### YAl3In2N6 (Cm): biaxial strain in the (001) plane needed for a given density

Target: a density of 5.00 g/cm³ (within 0.01 g/cm³) for YAl3In2N6 (Cm). The biaxial strain in the (001) plane is varied and each setting is calculated with PET-OMat-S in UPET. Calculations are available only at -1, -0.5, 0, +0.5 and +1 %.

At 0 %, the starting point, the result is 4.97 g/cm³.

The last result is too low. As stretching a crystal usually lowers its density, the next candidate is -0.5 %, whose run gives 5.00 g/cm³. This satisfies the tolerance. No more settings are tried.